The aim was to find the pressure at which the mean nearest-neighbour distance of MgZnO2 (P-6m2) reached 2.0093 Å, within 0.0010 Å. Calculations with PET-OMat-S in UPET were used to answer this. Calculations could be carried out only at 0, 1.5, 3 and 4.5 GPa.

The search began at 0 GPa, which gave 2.0299 Å. Because pressure usually brings the atoms closer together, a result that was too high indicated which side to search next. The workflow ran 1.5 GPa and obtained 2.0227 Å.

The last two runs, joined by a straight line, pointed to about 4.3 GPa. At 4.5 GPa, the closest available setting, the result was 2.0092 Å. This met the tolerance, and no further runs were needed. In total, three runs were made.